# A search over biaxial strain in the (001) plane for a chosen basal-plane Drude plasma energy of TiGa3 (I4/mmm)

Calculations with PBEsol in GPAW were used to determine at which biaxial strain in the (001) plane the basal-plane Drude plasma energy of TiGa3 (I4/mmm) came to 4.775 eV, within 0.010 eV. Runs could be performed only at -0.5, 0, +0.5 and +1 %.

The first run, at 0 %, gave 4.807 eV.

The value was too high. Since one run alone did not show which way to go, a second run followed at +1 %, giving 4.682 eV.

The runs at 0 % and +1 % lay on either side of the target, so +0.5 % was tried next. The result was 4.736 eV.

For 0 % and +0.5 %, two neighbouring settings, the results enclosed the target of 4.775 eV without either coming within the tolerance. I therefore recorded 0 % as the closest, with 4.807 eV. Along a straight line between the two results, the target was reached at about +0.23 %.